Which of 12 crystals that contain indium has a band gap of 1.673 eV, within 0.070 eV? The band gap is calculated with PBEsol+D3 in GPAW, one candidate at a time. Relaxation of the structures had been done earlier, with PBEsol. Already available for every candidate is its mean atomic mass:

| candidate | structure | mean atomic mass (u) |
|---|---|---|
| Ba2LiInO4 | P4/mmm | 57.55 |
| GaInAsP | Pm | 72.61 |
| GaIn3As4 | Cm | 89.23 |
| AlIn4N5 | C2/m | 55.63 |
| Ga3InP4 | P-4m2 | 55.99 |
| Cs2InAgF6 | Fm-3m | 60.25 |
| AlGaInN3 | P2_1 | 42.26 |
| GaIn3As3N | Pmm2 | 81.62 |
| In3SbTe5Se | Cm | 118.32 |
| GaInN2 | P3m1 | 53.14 |
| In4Sb3As | Amm2 | 112.44 |
| GaIn3Sb4 | Cm | 112.65 |

The mean atomic mass serves as a guide here, since earlier results for crystals that contain indium show that a higher mean atomic mass mostly comes with a smaller band gap. The calculation for GaInN2, the first candidate, yields 0.331 eV. The result is below the target. We move to a lower mean atomic mass and take AlGaInN3 (42.26 u), which gives 1.710 eV. The crystal fits the target 1.673 eV. The search is finished.